Which pressure gives the band gap we want for MgO (rock salt)

This search looks for the pressure at which the band gap of MgO (rock salt) hits 5.2 eV to within 0.1 eV, using PBE+D3(BJ) as implemented in CP2K 2026.2. Only 0, 3, 6 and 12 GPa are available as settings for a run.

Our first setting is 0 GPa. It gives 4.4 eV. With the first run at an end of the range and its value too low, there is just one side left to search. Next in line is 6 GPa, giving 4.8 eV. Fitting a straight line to the last two runs gives an estimate of about 12.0 GPa. We take 12 GPa, as close as we can get, and obtain 5.1 eV. That meets the target of 5.2 eV within the tolerance, so no further runs are needed.